Screening crystals of space group Pmm2 by formation energy

This report follows a search among 10 crystals of space group Pmm2. The target is a formation energy of -0.33 eV/atom within 0.02 eV/atom, and we calculate each candidate with PBEsol+D3 in SIESTA 5.4.2. The following table collects the mean nearest-neighbour distance of the candidates from earlier calculations.

```
candidate   mean nearest-neighbour distance (Å)
ZnHgTeSe                                  2.570
Hg4Te3S                                   2.662
Zn4Te3S                                   2.475
In6Sb2As3P                                2.664
MgGa2GeN4                                 1.893
Cd4Te3S                                   2.649
Al6Sb2As3P                                2.495
AlGaIn2Sb4                                2.705
MgHgTeSe                                  2.651
Ga6Sb2As3P                                2.487
```

Earlier results for crystals of space group Pmm2 show that those with a larger mean nearest-neighbour distance mostly have a higher formation energy, and this guides the choice.

We start with In6Sb2As3P, which gives -0.13 eV/atom. To bring the value down, we take Zn4Te3S, a crystal with a smaller mean nearest-neighbour distance of 2.475 Å. The result is -0.34 eV/atom. This crystal is the one the search looks for, so it ends here.